Question: what strain along [0001] under uniaxial stress gives GaIn2P3 (P3m1) a band gap of 0.50 eV, within 0.01 eV? The runs below use PBEsol as implemented in VASP 6.6.1. Available settings: -0.75, 0, +0.75 and +1.5 %. Calculations at other settings are not possible.

I start at 0 % and obtain 0.53 eV. The value is above the target. To find the direction, I run a second point at +1.5 %, which gives 0.47 eV. A straight line through the last two runs reaches the target at about +0.75 %. The nearest available setting is +0.75 %, which gives 0.50 eV. It matches the target of 0.50 eV within the tolerance. Search complete.